The aim is to find, among 11 crystals of space group Cm, one with a band gap of 1.8 eV, to within 0.1 eV. The band gap is calculated with HSE06@PBE in GPAW, one candidate at a time. The geometries used were relaxed with r2SCAN in advance. Known values of mean atomic mass for all candidates are as follows.

```
candidate      mean atomic mass (u)
Al6AsP5                       32.64
Cd5SnSeS5                     76.67
B6P5N                         19.48
Zn3SeS2                       56.54
ZrSi2SnSO7                    34.18
Ga3AsP2                       57.67
Mg3ZnCd2Se3S3                 58.02
Cs4TeSe5                     105.41
MgZnCd4Te6                   108.74
Pb6Te2Se3S                   147.28
Al4GaB3As8                    50.59
```

Among crystals of space group Cm, a higher mean atomic mass has mostly gone with a smaller band gap in earlier results. The choice follows this. A first calculation, for Al6AsP5, gives 2.2 eV. Too high, so the search moves to a higher mean atomic mass and takes Ga3AsP2, with 57.67 u. The result is 1.8 eV. The search ends with this crystal, which meets the target after two runs.